Finding the strain along [001] under uniaxial stress that gives Ir2B3 (C2/m) the wanted transverse strain

For Ir2B3 (C2/m), the transverse strain is to be brought to −0.43 %, within 0.06 %, by varying the strain along [001] under uniaxial stress. Calculations with r2SCAN in VASP supply the values. Calculations are available only at -1.5, -0.75, +0.75 and +1.5 %.

The search begins at +0.75 %, which gives −0.28 %.

It is established that a crystal that is stretched in one direction usually shrinks across it. With the value so far too high, the search continues at +1.5 %. The result is −0.59 %. No setting meets the tolerance. The target of −0.43 % lies between the results for +0.75 % and +1.5 %, which are neighbouring settings, but neither result is close enough. The closer is +0.75 %, with −0.28 %. A straight line between the two results reaches the target at about +1.11 %.